Which of 15 crystals that contain silver has a shear modulus of 48 GPa, to within 2 GPa? We calculate the shear modulus one candidate at a time with PBEsol in VASP 6.6.1.

The table below lists the formation energy of each candidate, taken from earlier calculations.

| candidate | structure | formation energy (eV/atom) |
|---|---|---|
| AgAuPt2 | C2/m | -0.02 |
| ZnAg | P4/mmm | -0.06 |
| CuAgRu | P3m1 | 0.34 |
| K2Ag2TeSe | P4mm | -0.61 |
| CuAg3Br4 | P-43m | -0.36 |
| LiInAg2 | Heusler | -0.23 |
| InAgO2 | R-3m | -1.11 |
| Al2CuAgTe4 | I-4 | -0.29 |
| KNa2AgO2 | I4mm | -1.02 |
| Al3Ag | P4/mmm | -0.03 |
| Y3Ag2Ir | P-3m1 | -0.52 |
| Ag3Pt | Pmmm | 0.01 |
| NaAgH2O2 | P2_12_12 | -0.95 |
| Y2GaAg | P4/mmm | -0.50 |
| Al2CoAg | Heusler | -0.21 |

Among crystals that contain silver, a higher formation energy has in earlier results mostly gone with a higher shear modulus, and we use this to pick the next candidate. The first candidate is Y2GaAg, and its shear modulus comes out as 34 GPa. We need a higher value, so we choose Al2CoAg with its higher formation energy of -0.21 eV/atom. It gives 47 GPa. This crystal is the one we were looking for.